# Screening of crystals of two elements for a target density

The aim of this search is to identify, among 13 crystals of two elements, one whose density equals 12.5 g/cm³ to within 0.3 g/cm³. Each candidate was calculated individually with VASP at the PBE level. For all candidates, the mean atomic mass is available beforehand, as listed below.

| candidate | structure | mean atomic mass (u) |
|---|---|---|
| Te5S3 | Pm-3m | 91.77 |
| NiPt | CsCl type | 126.89 |
| Hf2C | rutile | 123.00 |
| Ni3Pd2 | I4/mmm | 77.78 |
| SnC | zinc blende | 65.36 |
| Fe3Ge | Fm-3m | 60.04 |
| Ta4Ge3 | C2/m | 134.53 |
| AuBi4 | P4/nbm | 206.58 |
| Al3Ni | Cmmm | 34.91 |
| Nb3Al | Pm-3n | 76.43 |
| La3Ga | Cu3Au type | 121.61 |
| InS | I4/mcm | 73.44 |
| NiP2 | Pnnm | 40.21 |

The choice of the next candidate draws on earlier results for crystals of two elements, in which a higher mean atomic mass was mostly accompanied by a higher density.

The calculation for Nb3Al, the first candidate, gives 7.3 g/cm³.

Since the result is too low, a candidate with a higher mean atomic mass was selected, namely Ta4Ge3 (134.53 u), which gives 12.4 g/cm³.

With a value of 12.4 g/cm³, Ta4Ge3 meets the target of 12.5 g/cm³ after two runs.